### Target band gap for Ge2SeS (Pmc2_1): scan of number of layers

At which number of layers does the band gap of Ge2SeS (Pmc2_1) reach 1.27 eV within 0.02 eV? Determined by calculations with LDA in SIESTA 5.4.2. Structures were relaxed beforehand with rev-vdW-DF2. The available settings are limited to 1, 2, 3 and 4 layers.

First run at 4 layers gives 0.77 eV. The first run used the extreme setting, and its value was too low, so only settings on one side remain. Next is 3 layers, giving 0.97 eV. Correct direction but too small a step. Run at 2 layers gives 1.13 eV. The step helped but not enough. Continuing to 1 layer gives 1.26 eV. The search is complete after four runs, as this result lies within tolerance.